Goal: find the biaxial strain in the (0001) plane at which the band gap of CaZn2As2 (P-3m1) equals 0.394 eV to within 0.010 eV. Method: LDA calculations in CP2K. All structures had first been relaxed with PBEsol. The properties were then calculated with another method. For this question, the set of allowed settings is fixed: -3, -2, -1 and 0 %.

Run 1 is at -1 % and gives 0.540 eV.

The result is too high, and one point does not give a direction. A second run at 0 % gives 0.391 eV.

This lies within the tolerance around the target, and the search is complete after two runs.

An interpolation between the runs places exactly 0.394 eV at about -0.02 %.